For Ba6GeTeN2 (P-6m2), I searched for the biaxial strain in the (0001) plane that gives a volume per atom of 34.255 Å³, within 0.060 Å³. The runs used PBE in VASP. The runs are limited to -1, -0.5, 0, +0.5 and +1 %.

At 0 %, the first result is 33.902 Å³. The current value is too low. The relevant fact here is that stretching a crystal usually gives it more volume. Following it, the next setting is +0.5 %. That run gives 34.213 Å³. That is within the tolerance, so the search stops here.